Which biaxial strain in the (001) plane gives Ga3InAsP3 (Cm) a volume per atom of 21.645 Å³, within 0.040 Å³? We find out by calculation with PBEsol in VASP. Only the settings -3, -2, -1 and 0 % are open to us.

The first run, at −2 %, gives 21.405 Å³. At this point the value is too low. A known fact helps here: stretching a crystal usually gives it more volume. It points the search toward 0 %. The value for 0 % is 21.941 Å³. Fitting a straight line to the last two runs gives about −1.1 %. So the next run is at −1 %. It gives 21.673 Å³. The target was 21.645 Å³. This result lies within the tolerance, so we stop after three runs.